## Search among crystals of space group R-3 for a given band gap

Which of 13 crystals of space group R-3 has a band gap of 1.5 eV, within 0.2 eV? The band gap is calculated for one candidate at a time with PBE in SIESTA.

Values of the formation energy from earlier calculations are given for each candidate in the table below.

| candidate | formation energy (eV/atom) |
|---|---|
| Sc2SnPbO6 | -2.386 |
| La2AlRuO6 | -2.709 |
| CoSnO3 | -1.134 |
| La2CoNiSe6 | -1.014 |
| La2CoNiS6 | -1.278 |
| ScGaO3 | -2.688 |
| La2SnPbO6 | -2.380 |
| HfMoH2O6 | -1.871 |
| Mo6SbS8 | -0.724 |
| Hf3Ni4 | -0.468 |
| LiNbO3 | -2.619 |
| LiMnPO4 | -2.082 |
| La2HgSnO6 | -2.235 |

The choice is guided by earlier results for crystals of space group R-3, in which a higher formation energy is mostly accompanied by a smaller band gap. The first candidate is La2CoNiS6, with a band gap of 0.0 eV. The value lies below the target, so LiMnPO4, whose formation energy of -2.082 eV/atom is lower, is calculated next, giving 1.9 eV. The straight line through the two most recent results meets the target at a formation energy of about -1.913 eV/atom. Nearest of the rest is HfMoH2O6, at -1.871 eV/atom, with a result of 1.4 eV. The result falls within the tolerance of the target, so this is the crystal being sought.